The lattice parameter c of CaSi (Cmcm) is to be brought to 3.8497 Å, within 0.0070 Å, by adjusting the pressure. All runs use PBEsol in VASP 6.6.1. The admissible settings are limited to 0, 2, 4, 6 and 8 GPa.

A first calculation is made at 0 GPa, with the result 3.8666 Å. At this stage the result is too high. It is known that pressure usually shortens the lattice parameters. The search therefore moves to 2 GPa, where the value is 3.8317 Å. The results for the adjacent settings 0 GPa and 2 GPa enclose the target of 3.8497 Å, yet both lie outside the tolerance. The search thus ends without a match. The better of the two is 0 GPa, at 3.8666 Å. Linear interpolation between the results indicates a crossing at about 1.0 GPa.